Which pressure gives Si4GeC5 (Cm) a mean nearest-neighbour distance of 1.8811 Å, within 0.0020 Å? Runs with PBE in GPAW settle it. Calculations are limited to the settings 0, 4, 8 and 12 GPa.

The run at 12 GPa comes first and returns 1.8715 Å.

The value so far is too low. Since pressure usually brings the atoms closer together, the next setting is 8 GPa, which gives 1.8815 Å. The result is close enough to 1.8811 Å, and the search ends here.